**A screen of crystals of two elements for a given effective hole mass**

Here we have 14 crystals of two elements. We want one whose effective hole mass is 0.66 mₑ, give or take 0.03 mₑ. The runs use PBEsol in Elk 10.4.9, one candidate at a time.

The minimum direct gap of every candidate is known from earlier calculations. Here they are.

```
candidate    structure  minimum direct gap (eV)
AlN          NiAs type                    5.043
SrF2          fluorite                    6.997
PbTe         rock salt                    0.648
MgS           wurtzite                    3.315
GaN        zinc blende                    1.722
BaTe         rock salt                    1.829
CaSe         rock salt                    2.844
AlP        zinc blende                    3.159
NaBr         rock salt                    4.081
AlP           wurtzite                    2.333
RbH          rock salt                    2.690
TlCl         CsCl type                    1.796
GaP           wurtzite                    1.291
BeTe       zinc blende                    3.606
```

Among crystals of two elements, a larger minimum direct gap mostly goes with a larger effective hole mass. Earlier results show this. It guides our choice. Our first choice is BeTe. The calculated effective hole mass is 0.28 mₑ. This lies below the target. So we move to a larger minimum direct gap. AlN has 5.043 eV and gives 0.67 mₑ. With this crystal the search is complete.